Goal: among 13 films with (11-20) faces, a crystal with a surface energy of 0.4 J/m² (within 0.1 J/m²). Each candidate was run singly with PET-OMAD-S in UPET 0.3.1.

Earlier calculations had given the mean nearest-neighbour distance for every candidate. These values are listed below.

```json
[
  {"candidate": "CdHgTeS(11-20)", "crystal structure": "P3m1", "film": "4.4 Å", "mean nearest-neighbour distance (Å)": 2.529},
  {"candidate": "ZrHfN2(11-20)", "crystal structure": "P-6m2", "film": "9.4 Å", "mean nearest-neighbour distance (Å)": 2.161},
  {"candidate": "WMoN2(11-20)", "crystal structure": "P3m1", "film": "8.7 Å", "mean nearest-neighbour distance (Å)": 1.976},
  {"candidate": "TiNbC2(11-20)", "crystal structure": "R-3m", "film": "9.3 Å", "mean nearest-neighbour distance (Å)": 2.105},
  {"candidate": "Ti2AlC(11-20)", "crystal structure": "P6_3/mmc", "film": "7.6 Å", "mean nearest-neighbour distance (Å)": 2.199},
  {"candidate": "CaMgTe2(11-20)", "crystal structure": "P3m1", "film": "4.7 Å", "mean nearest-neighbour distance (Å)": 2.946},
  {"candidate": "HfVN2(11-20)", "crystal structure": "P-6m2", "film": "4.5 Å", "mean nearest-neighbour distance (Å)": 1.950},
  {"candidate": "ZnS(11-20)", "crystal structure": "R3m", "film": "3.8 Å", "mean nearest-neighbour distance (Å)": 2.238},
  {"candidate": "MoSi2(11-20)", "crystal structure": "P6_222", "film": "6.1 Å", "mean nearest-neighbour distance (Å)": 2.503},
  {"candidate": "AlAs(11-20)", "crystal structure": "wurtzite", "film": "6.0 Å", "mean nearest-neighbour distance (Å)": 2.434},
  {"candidate": "HfTiSi2(11-20)", "crystal structure": "R-3m", "film": "5.7 Å", "mean nearest-neighbour distance (Å)": 2.503},
  {"candidate": "Cd5Te4S(11-20)", "crystal structure": "R3m", "film": "4.5 Å", "mean nearest-neighbour distance (Å)": 2.659},
  {"candidate": "MgZn2CdS4(11-20)", "crystal structure": "R3m", "film": "9.8 Å", "mean nearest-neighbour distance (Å)": 2.328}
]
```

For films with (11-20) faces, earlier results showed mean nearest-neighbour distance and surface energy moving in opposite directions: where the mean nearest-neighbour distance was larger, the surface energy was mostly lower. The candidates were chosen accordingly.

The search began with WMoN2(11-20). Result: 1.6 J/m². The last result was above the target. Next was ZnS(11-20), chosen for its larger mean nearest-neighbour distance of 2.238 Å, and it gave 0.4 J/m². Its result lay within the tolerance, so this was the crystal looked for. The search ended after two runs.